**Looking through films that contain molybdenum for the required density of states near the Fermi level**

This search covers 11 films that contain molybdenum. The target is a density of states near the Fermi level of 0.19 states/eV per atom, with a tolerance of 0.02 states/eV per atom, and I calculate the candidates singly with PBE in CP2K 2026.2.

I start from earlier calculations, which give the mean nearest-neighbour distance for every candidate:

```
candidate,crystal structure,film,mean nearest-neighbour distance (Å)
CoIrMo2(101),–,"8 Å, Ir at the surface",2.580
TiMoN2(11-20),P-3m1,9.9 Å,2.089
Nb2W4Mo3(001),–,"14 Å, Nb at the surface",2.729
Ta3Mo3P2N4(10-10),–,"8 Å, P at the surface",2.198
MoC(11-20),WC type,7.3 Å,2.123
Mo2N(10-11),R-3m,9.8 Å,2.112
Ni2Mo(001),Immm,15.2 Å,2.543
MoSiO4(100),Cmmm,12.7 Å,1.831
TiNb2Mo(010),–,"9 Å, Ti at the surface",2.759
WMoO4(010),Cmmm,3.5 Å,1.953
Nb2WMo2(100),–,"13 Å, W at the surface",2.659
```

Earlier results for films that contain molybdenum show that those with a larger mean nearest-neighbour distance mostly have a higher density of states near the Fermi level, and I used this to guide my choice. First I calculated TiNb2Mo(010), and the density of states near the Fermi level is 1.41 states/eV per atom. Above target, so the next candidate is MoSiO4(100), with a smaller mean nearest-neighbour distance of 1.831 Å. It gives 0.19 states/eV per atom. This crystal is the one that matches the target of 0.19 states/eV per atom, so the search is complete.